### A wanted volume per atom among crystals of space group Fmmm

Task: among 16 crystals of space group Fmmm, find one with a volume per atom of 12.89 Å³, within 0.80 Å³. I compute one candidate at a time, using PBE in VASP 6.6.1.

Known mean atomic mass for all candidates:

```
candidate	mean atomic mass (u)
Ta2NbAl9	58.1
TiTa2Al9	54.4
Na4CoPd	42.9
Pr2Mn5Si4	60.8
Nd5Mn14B10	55.1
Ba2CrCuF8	45.2
CrFeB	39.6
Er3Mn8B6	59.2
Ho3Co2Ru6B6	75.5
In2Fe2Rh2Pb3	129.9
Cs2NiPd2Se4	94.8
Sc2GaInN4	41.3
SnBi2Te4	149.6
W2Si3	90.4
CaPI	66.0
AgMo4	98.3
```

I rely on a trend seen in earlier results for crystals of space group Fmmm: a higher mean atomic mass usually means a larger volume per atom.

1. W2Si3 comes first. It gives 14.76 Å³.
2. Too high. Moving to a lower mean atomic mass, the next choice is Ho3Co2Ru6B6 (75.5 u), which yields 12.85 Å³.

This crystal meets the target. Done after two runs.